Screening crystals of four elements for a target shear modulus

Which of 14 crystals of four elements has a shear modulus within 6.0 GPa of 131.7 GPa? Candidates are calculated one by one with PET-OMAD-S in UPET. The table lists the mean nearest-neighbour distance of each candidate, taken from earlier calculations.

\begin{tabular}{lrr}
\hline
candidate & structure & mean nearest-neighbour distance (Å) \\
\hline
HfTa4WC6 & P3m1 & 2.214 \\
Ti3Ta2Nb2N7 & R3m & 2.136 \\
Ca4In4Sb3As & R3m & 2.925 \\
In3Ag3SnSb & Pm & 2.825 \\
Zr2MoC2N & P3m1 & 2.234 \\
Ga2InBiP2 & P3m1 & 2.431 \\
Ga2InSb2As & I-4m2 & 2.605 \\
TiTaVAl5 & P4/mmm & 2.714 \\
SiGeSnPb5 & P222 & 2.780 \\
Ba2SbPS6 & Fm-3m & 2.543 \\
Sc2TaNbN4 & P-6m2 & 2.192 \\
K2InAgCl6 & Fm-3m & 2.749 \\
AlIn4Sb3As2 & R3m & 2.679 \\
Zn2CdHgTe4 & R3m & 2.694 \\
\hline
\end{tabular}

The candidates are crystals of four elements. For such crystals of four elements, earlier results link a larger mean nearest-neighbour distance with a lower shear modulus in most cases. The choice relies on this link.

The first candidate is Ga2InBiP2, with a shear modulus of 24.6 GPa. Below target. Next is Ti3Ta2Nb2N7, chosen for its smaller mean nearest-neighbour distance (2.136 Å), with the result 132.1 GPa. With this result the target of 131.7 GPa is met, and the search stops after two runs.